At which strain along a shortest lattice vector under uniaxial stress does the electron affinity of BiSb3Te4Se2 (single layer) reach 4.094 eV, within 0.006 eV? This is answered with HSE06@PBE calculations in GPAW. PBEsol was used beforehand to relax the crystal structures. Calculations can be carried out only at the following settings: -0.5, 0, +0.5 and +1 %.

At 0 %, the first run gives 4.131 eV. Too high so far. With only one run the direction is unknown, so −0.5 % is tried next and gives 4.097 eV. Here the result falls within the tolerance, which concludes the search.